Among 10 films that contain rhenium, I searched for one with a work function of 4.74 eV, within 0.02 eV. The calculations used r2SCAN in VASP 6.6.1, one candidate per run. Here is the mean nearest-neighbour distance of each candidate, taken from earlier calculations.

| candidate | crystal structure | film | mean nearest-neighbour distance (Å) |
|---|---|---|---|
| ReTeS(001) | F-43m | 5.0 Å | 2.46 |
| ReW3(010) | Immm | 6.6 Å | 2.67 |
| ReW2(001) | Fmmm | 13.3 Å | 2.67 |
| ReTe2(001) | Pa-3 | 13.1 Å | 2.64 |
| ReMoTe2S2(110) | Imm2 | 5.0 Å | 2.47 |
| ReW3Mo2(001) | – | 13 Å, Re at the surface | 2.67 |
| MgReN2(11-20) | P6_3/mmc | 7.2 Å | 2.04 |
| AlRe2B2(110) | Cmmm | 8.8 Å | 2.09 |
| RuRe3(100) | Imm2 | 5.5 Å | 2.53 |
| HfReSi(10-10) | P-62m | 6.0 Å | 2.55 |

For films that contain rhenium, earlier results link the two properties. Those with a larger mean nearest-neighbour distance mostly have a larger work function. I picked candidates on that basis. The search began with ReW3Mo2(001). That gives 4.94 eV. Too high, so I picked ReMoTe2S2(110), whose mean nearest-neighbour distance is smaller at 2.47 Å. Its result is 4.68 eV. A straight line through the last two results puts the target at a mean nearest-neighbour distance of about 2.52 Å. RuRe3(100) comes nearest among those left, at 2.53 Å. It gives 4.73 eV. That matches the target of 4.74 eV. The search ends with this crystal, after three runs.